Which of these 16 crystals that contain sulfur has an effective electron mass of 0.42 mₑ, give or take 0.03 mₑ? We work through them one by one with WC runs in GPAW. Before these calculations, all structures had been relaxed with PBEsol.

Below is the minimum direct gap per candidate, as found in earlier calculations.

| candidate | structure | minimum direct gap (eV) |
|---|---|---|
| Cd6SeS5 | P3m1 | 0.63 |
| Zn6Te3Se2S | Pm | 0.92 |
| Pb4Te2SeS | Cm | 0.91 |
| SiGeS4 | I-4 | 2.53 |
| NaYSO | Pmm2 | 1.98 |
| Mg2SeS | P4/mmm | 2.26 |
| Be2HgS3 | P3m1 | 1.05 |
| GeCS4 | I-4 | 2.14 |
| Zn3Cd3SeS5 | P3m1 | 1.11 |
| Zn6TeS5 | P31m | 1.68 |
| Zn2SO | Cm | 1.18 |
| TiSeS | I2_12_12_1 | 1.40 |
| Cd4HgS5 | Imm2 | 0.62 |
| Mg2HgS3 | P3m1 | 1.01 |
| Zn2Pb2SeS3 | P3m1 | 1.44 |
| ZnS | P6_3mc | 2.08 |

The choice is guided by earlier results for crystals that contain sulfur, where a larger minimum direct gap mostly came with a larger effective electron mass. Cd4HgS5 goes first and gives 0.08 mₑ. Too low, so we chose Zn3Cd3SeS5, with a larger minimum direct gap of 1.11 eV. It gives 0.12 mₑ. That falls short. Trying a larger minimum direct gap with Zn2Pb2SeS3 (1.44 eV) gives 0.41 mₑ. That settles it: this is the crystal we were looking for.